BP (wurtzite): finding the thickness of a film with (11-20) faces that gives a target electron affinity

The question addressed by these PBE calculations in VASP is at which thickness of a film with (11-20) faces the electron affinity of BP (wurtzite) equals 5.52 eV, within a tolerance of 0.06 eV. Runs can be performed at 4.8, 8, 11.2 and 14.4 Å, and at no settings in between.

A first calculation at 8 Å returns 4.55 eV.

To learn which way the value moves, a second run is made at 4.8 Å, since the result so far is too low. This run gives 5.54 eV.

The result lies within the tolerance, and the search is complete after two runs.